For Al5GaAs6 (C2/m), the question was which share of As replaced by P would bring the lattice parameter a to 13.9899 Å, within 0.0300 Å. Runs with PET-OMat-S in UPET 0.3.1 were made to settle it. Only 0, 16.7, 66.7, 83.3 and 100 % were open to calculation, so the answer had to be chosen from among these values.

We began at 83.3 % and obtained 13.4665 Å. As the first value was too low and its trend unknown, a second run was made at 66.7 %, which gave 13.5116 Å. The last step went the right way but not far enough, so the next run was made further on, at 16.7 %. It gave 13.7988 Å. That step moved in the right direction but fell short, so we went on to 0 % and obtained 13.9808 Å. The result was close enough to 13.9899 Å, within the tolerance, and the search stopped here.